Using GPAW with PBEsol, the substitution energy is calculated for candidates from 11 zinc-doped crystals, one at a time, until one reaches 1.303 eV within 0.050 eV.

The distance to the site's neighbours of each candidate is known from earlier calculations and is listed below.

| candidate | crystal structure | defect | mean distance to neighbours (Å) |
|---|---|---|---|
| AlB2 | P6/mmm | Zn-doped, cell of 24 atoms | 2.3982 |
| Al2InP3 | P3m1 | Zn-doped, cell of 24 atoms | 2.3638 |
| AlGa5As6 | P3m1 | Zn-doped, cell of 48 atoms | 2.4243 |
| GePbB2O6 | R-3 | Zn-doped, cell of 40 atoms | 1.9298 |
| GaInAu | half-Heusler | Zn-doped, cell of 24 atoms | 2.6248 |
| Al3BAs4 | Amm2 | Zn-doped, cell of 32 atoms | 2.4933 |
| CaGe2 | P6_3mc | Zn-doped, cell of 24 atoms | 2.4139 |
| TaNbGa6 | P4/mmm | Zn-doped, cell of 32 atoms | 2.7950 |
| AlInAsP | R3m | Zn-doped, cell of 28 atoms | 2.3817 |
| Li2Si | R-3m | Zn-doped, cell of 24 atoms | 2.8284 |
| CdSnAs2 | R-3m | Zn-doped, cell of 28 atoms | 2.6805 |

In earlier work on zinc-doped crystals, those with a larger distance to the site's neighbours were mostly found to have a lower substitution energy. Candidates are picked with this in mind.

First to be calculated is Zn-doped TaNbGa6, with a substitution energy of −0.061 eV.

The value falls short of the target, so the next candidate should have a smaller distance to the site's neighbours. Zn-doped GaInAu, at 2.6248 Å, gives 0.202 eV.

The result lies below the target. The next choice, Zn-doped AlGa5As6, has a smaller distance to the site's neighbours of 2.4243 Å and gives 0.685 eV.

With the value below the target, a candidate with a smaller distance to the site's neighbours is needed, and Zn-doped Al2InP3 (2.3638 Å) gives 1.301 eV.

That matches the target of 1.303 eV to within tolerance, so this crystal is the one sought, found after four runs.